**Finding the strain along [100] under uniaxial stress that gives Ga2InAsP2 (Imm2) a desired mean nearest-neighbour distance**

The question here is at which strain along [100] under uniaxial stress the mean nearest-neighbour distance of Ga2InAsP2 (Imm2) reaches 2.4226 Å, within 0.0010 Å. Calculations with PBEsol in VASP are used to answer it. Calculations are available only at the following settings: -2.4, -1.2, 0, +1.2 and +2.4 %.

The search opens with a run at +2.4 %, which gives 2.4265 Å. With the result too high, we can rely on a simple physical fact: stretching a crystal usually moves its atoms apart. The setting that this suggests next is +1.2 %, and it gives 2.4224 Å. That is close enough to the target of 2.4226 Å, and the search stops.